A search among crystals that contain tin for a given band gap

Which of 12 crystals that contain tin reaches a band gap of 3.85 eV within 0.20 eV? We answer this by calculating each candidate in turn with TASK in GPAW. Before these calculations, we relax the crystal structures with r2SCAN.

The known mean atomic mass of all candidates appears in the table below.

```
candidate    structure  mean atomic mass (u)
SnTe         rock salt                   123
Si2GeSnO8          P-1                    31
K2SnCl6         P2_1/c                    46
Ge11Sn5           P3m1                    87
HfTiSn2S8         C2/m                    60
In2CdSnAs4       I-42m                    95
TiGeSn2O8         Cmm2                    40
Rb2SnF6          Fm-3m                    45
Ge3SnTe4          C2/m                   106
SnSiO4          P2_1/c                    35
ZnCdSnPbAs4        I-4                   100
SnO2              Pbcn                    50
```

Earlier work on crystals that contain tin shows the band gap mostly falling as the mean atomic mass rises, so candidates with a higher mean atomic mass are expected to have a smaller band gap.

We begin with In2CdSnAs4, which gives 0.47 eV.

The value falls short, so we move to SnO2, with a lower mean atomic mass of 50 u. It returns 3.01 eV.

From a linear estimate, the target lies at a mean atomic mass of about 35 u. Among the candidates left, SnSiO4 is closest with 35 u, giving 3.90 eV.

That matches the target of 3.85 eV, and the search stops after three runs.